Crystals of space group P-3m1 screened for a target volume per atom

Among 9 crystals of space group P-3m1, which one has a volume per atom of 25.9 Å³, within 0.4 Å³? To answer this, we calculate the volume per atom with HSE06+D3 in VASP, one candidate after another.

The mean atomic mass requires no new calculation. The table shows it for every candidate.

| candidate | mean atomic mass (u) |
|---|---|
| ZrW2O8 | 53.4 |
| PtSn3S8 | 67.3 |
| Mg2Al2Te2S3 | 50.4 |
| Sb2Se3 | 96.1 |
| Al2Cd2Se5 | 74.8 |
| Sb2Te3 | 125.3 |
| V2Pd3S8 | 52.1 |
| TiP2O6F2 | 22.2 |
| Sb2S3 | 67.9 |

Among crystals of space group P-3m1, a higher mean atomic mass mostly goes with a larger volume per atom. We use this to guide the search. We begin with TiP2O6F2. The result is 12.9 Å³. The result lies below the target. We therefore turn to a crystal with a higher mean atomic mass: Sb2Se3, at 96.1 u. Its value is 27.7 Å³. On a linear estimate, the target corresponds to a mean atomic mass of about 87.1 u. The nearest remaining candidate is Al2Cd2Se5, with a mean atomic mass of 74.8 u. It yields 24.5 Å³. The search ends here without a match. The results so far, together with the rule that guided the search, place the wanted crystal at a mean atomic mass between 74.8 u and 96.1 u. None of the untried candidates lies in that range. The closest result was that of Al2Cd2Se5, at 24.5 Å³.